The question is which biaxial strain in the (001) plane brings the volume per atom of MnCo2Si (Heusler) to 10.858 Å³, within 0.020 Å³. It is answered with PBEsol in Quantum ESPRESSO. The data set covers -2.4, -1.2, 0, +1.2 and +2.4 % and no other settings.

The search begins at 0 %, with a result of 10.732 Å³. So far the result is too low. We know that stretching a crystal usually gives it more volume. This points to +2.4 %, which gives 10.976 Å³. Drawing a straight line through the last two results puts the target near +1.2 %. The closest setting we can use is +1.2 %. The result is 10.851 Å³. This is close enough to 10.858 Å³. The search is complete.